We want the thickness of a film with (111) faces at which SrF2 (fluorite) has a minimum direct gap of 6.425 eV, within 0.006 eV. To find it, runs are made with PBE in GPAW. Only the settings 6.8, 10.1, 13.5 and 16.9 Å are available for calculation.

A first calculation at 13.5 Å yields 6.403 eV. The result falls short of the target, but it does not tell us which way to go. A second run at 16.9 Å gives 6.429 eV. That is close enough to the target to count, and the search ends here.